### Reaching a set mean nearest-neighbour distance in AlFe2BiO6 (R3) by varying the biaxial strain in the (0001) plane

Which biaxial strain in the (0001) plane puts the mean nearest-neighbour distance of AlFe2BiO6 (R3) at 1.957 Å, within 0.002 Å? Calculations with PBE in the unnamed plane-wave code settle it. Runs are only available at -4.5, -3, -1.5 and 0 %.

At 0 % the result is 1.981 Å. Stretching a crystal usually moves its atoms apart. With the current value too high, that points to -3 %, and the run there gives 1.957 Å. That is close enough, so the search stops after two runs.